Adjusting biaxial strain in the (0001) plane to reach a target density in SiC (P6_3mc)

The aim is to find the biaxial strain in the (0001) plane at which the density of SiC (P6_3mc) reaches 3.400 g/cm³, within 0.020 g/cm³, using PBEsol+D3 calculations in GPAW. Runs are possible only at the following settings: -3, -1.5, 0, +1.5 and +3 %.

At -1.5 %, the first result is 3.308 g/cm³.

The value so far is too low. Because stretching a crystal usually lowers its density, the next run uses -3 %, which gives 3.399 g/cm³.

That is close enough to 3.400 g/cm³, and the search stops after two runs.